## Finding the strain along [001] under uniaxial stress that gives VCu3S4 (P-43m) a chosen minimum direct gap

For VCu3S4 (P-43m), the question is which strain along [001] under uniaxial stress gives a minimum direct gap of 2.416 eV within 0.009 eV. It is answered with HSE06 calculations, run in Quantum ESPRESSO. The crystal structures had been relaxed with PBEsol before these calculations. Calculations can be run only at the settings 0, +1.2, +2.4 and +3.6 %, so the answer has to be taken from among these values.

Starting at +1.2 %, the calculation gives 2.391 eV. The value is too low, but one run alone does not show the direction. A run at +3.6 % follows and gives 2.285 eV. The change went the wrong way. A run at 0 %, on the other side, follows and gives 2.435 eV. No setting reaches the target of 2.416 eV. The neighbouring settings 0 % and +1.2 % give results on either side of it, but neither lies within the tolerance. The closer of the two is 0 %, with 2.435 eV. A straight line between the two results crosses the target at about +0.5 %.